Which of 13 crystals that contain gallium has a band gap of 0.330 eV within 0.050 eV? To answer this, the band gap was calculated candidate by candidate using PBE+D3(BJ) in GPAW.

The candidates and their mean nearest-neighbour distances, as obtained in earlier calculations, are as follows.

| candidate | structure | mean nearest-neighbour distance (Å) |
|---|---|---|
| Ga2SeS | P6_3mc | 2.419 |
| GaIn2Te4 | P3m1 | 2.781 |
| Ga4Te3SeS2 | Cm | 2.570 |
| YGaSe3 | P3m1 | 2.556 |
| AlGa3P4 | P-43m | 2.366 |
| Ba2GaAuBr8 | P4mm | 2.830 |
| GaIn3Te2Se2 | Cm | 2.652 |
| Al3Ga3Sb3As2P | P31m | 2.479 |
| Ga4Cu4Se5S3 | P3m1 | 2.368 |
| GaInBi2 | P3m1 | 2.796 |
| Ga4SeS3 | P-6m2 | 2.387 |
| GaInP2 | P3m1 | 2.421 |
| LiGaSe2 | P-6m2 | 2.449 |

Within crystals that contain gallium, earlier results link a larger mean nearest-neighbour distance to a smaller band gap in most cases. The candidates were chosen on this basis.

1. First, Ga2SeS was calculated. The result is 1.163 eV.
2. Too high. Moving to a larger mean nearest-neighbour distance, the next candidate is GaIn3Te2Se2 (2.652 Å), which yields 0.220 eV.
3. The linear estimate from the last two results is a mean nearest-neighbour distance of about 2.625 Å. The closest remaining candidate is Ga4Te3SeS2, with 2.570 Å, and it yields 0.000 eV.
4. Against the rule of thumb, Ga4Te3SeS2 lies further from the target. Other factors than the mean nearest-neighbour distance evidently matter. The search continues. Since the value falls short of the target, Al3Ga3Sb3As2P was taken next because of its smaller mean nearest-neighbour distance of 2.479 Å. The result is 0.315 eV.

The result matches the target of 0.330 eV within the tolerance, so this is the crystal sought.